Aim: find the strain along [100] under uniaxial stress at which LiPN2 (I-42d) has a phonon-limited electron mobility at 300 K across the stress of 262.09 cm²/(V s), within 4.00 cm²/(V s), using PBEsol in Quantum ESPRESSO 7.5. The mobility also draws on other calculations: HSE06 bands from VASP, and GGA electron–phonon couplings from Quantum ESPRESSO. We can run at -1, 0, +1 and +2 % only.

At 0 %, the first run gives 282.94 cm²/(V s).

The result is too high. To find the direction, a second run is made at +1 %, which gives 260.65 cm²/(V s).

The target, 262.09 cm²/(V s), is reached within tolerance, so the search ends here after two runs.